We look for a crystal among 11 crystals that contain hafnium whose longitudinal speed of sound is 7.6 km/s, within 0.1 km/s. The longitudinal speed of sound is calculated with PET-OMat-S, using UPET 0.3.1, for one candidate after the other. The following table shows the known mean atomic mass of each candidate.

\begin{tabular}{lrr}
\hline
candidate & structure & mean atomic mass (u) \\
\hline
Hf5S4 & I4/m & 113.4 \\
HfTi2CN2 & Imm2 & 52.4 \\
ZrHfCN & P4/mmm & 73.9 \\
HfMo2N3 & C2/m & 68.7 \\
ZrHfNbN3 & Imm2 & 67.4 \\
Hf3NiSi4 & Pm & 88.3 \\
HfTaNb2N4 & C2/m & 75.2 \\
HfNbN2 & P-6 & 74.9 \\
HfCo & CsCl type & 118.7 \\
Hf2Co4Si3Ge & Amm2 & 75.0 \\
HfCu3 & P6\_3/mmc & 92.3 \\
\hline
\end{tabular}

In earlier results for crystals that contain hafnium, the mean atomic mass and the longitudinal speed of sound mostly move in opposite directions, so a higher mean atomic mass points to a lower longitudinal speed of sound. This guides the choice.

First, we calculate Hf5S4. The result is 4.3 km/s. Too low. The next choice is ZrHfNbN3, with a lower mean atomic mass of 67.4 u, and it yields 6.6 km/s. The value falls short of the target, so we go to a lower mean atomic mass. For HfTi2CN2 (mean atomic mass 52.4 u), the result is 7.6 km/s. This crystal is the one we were looking for, so the search ends after three runs.